This memo tracks a search: for LiGaSiO4 (C2/m), what pressure brings the lattice parameter b to 5.49 Å within 0.01 Å? Each run uses PBEsol in VASP. For this study, runs are limited to 0, 4, 8 and 12 GPa, with nothing in between.

We start at 0 GPa and get 5.65 Å. So far the result is too high. We know that pressure usually shortens the lattice parameters, so that points to 4 GPa as the next setting. It gives 5.57 Å.

The straight line through the two most recent runs hits the target around 8.0 GPa. At 8 GPa, the nearest available setting, we get 5.51 Å. Right direction, not enough distance. The next run is further on, at 12 GPa, and gives 5.46 Å. This one does not converge on a setting. The target, 5.49 Å, lies between what 8 GPa and 12 GPa give, and both are outside the tolerance. 8 GPa comes closest with 5.51 Å. Linear interpolation suggests about 9.6 GPa would hit it.